The mean nearest-neighbour distance of Co2Pt3Si10 (I4/mmm) should come to 2.3647 Å, within 0.0005 Å. Calculations in SevenNet 0.13.0 with SevenNet-l3i5 show at which biaxial strain in the (001) plane this happens. Runs are possible only at -2.4, -1.2, 0, +1.2 and +2.4 %.

The first try uses 0 % and yields 2.3699 Å. Because stretching a crystal usually moves its atoms apart, a value that is too high calls for a step toward -1.2 %. That run yields 2.3657 Å. The step moves toward the target but stops short, so we go further, to -2.4 %, and obtain 2.3631 Å. The target, 2.3647 Å, falls between two neighbouring settings, -2.4 % and -1.2 %. Neither result lies within the tolerance, so no setting fits. -1.2 % comes nearest with 2.3657 Å. By linear interpolation, the target corresponds to about -1.7 %.

Here are the runs, listed in the order in which they were carried out.

```
strain (%)  mean nearest-neighbour distance (Å)
0                                        2.3699
-1.2                                     2.3657
-2.4                                     2.3631
```